## Screening of films that contain lanthanum by surface energy

The aim was to find which of 8 films that contain lanthanum had a surface energy of 1.14 J/m², within 0.01 J/m². The surface energy was calculated for one candidate at a time with SevenNet-l3i5+D3(BJ) in SevenNet. For each candidate the mean nearest-neighbour distance was known from earlier calculations, as listed in the following table.

```
candidate        crystal structure    film  mean nearest-neighbour distance (Å)
La2O3(0001)                  P-3m1   6.2 Å                                2.422
Ba2LaNbO6(010)                C2/m  12.3 Å                                2.178
LaCuSeO(100)                P4/nmm   6.0 Å                                2.332
La2SO2(10-11)                P-3m1  12.4 Å                                2.489
LaYO3(11-20)                  P3m1   7.6 Å                                2.226
BaLa2HfO6(001)              P2_1/c   8.7 Å                                2.179
LaClO(100)                  P4/nmm   8.3 Å                                2.546
LaTaSiGeO8(100)              I-4m2   3.5 Å                                1.782
```

The choice was guided by earlier results for films that contain lanthanum, in which a larger mean nearest-neighbour distance mostly went with a lower surface energy.

1. For La2SO2(10-11), the first candidate, the surface energy came out as 0.81 J/m².
2. Being too low, the result pointed to a smaller mean nearest-neighbour distance. Ba2LaNbO6(010) (2.178 Å) was calculated next and gave 1.16 J/m².
3. Drawing a straight line through the last two results gave a mean nearest-neighbour distance of about 2.196 Å. BaLa2HfO6(001), at 2.179 Å, was closest among those left and gave 1.14 J/m².

That result was within the tolerance, and the search among the crystals ended with this one.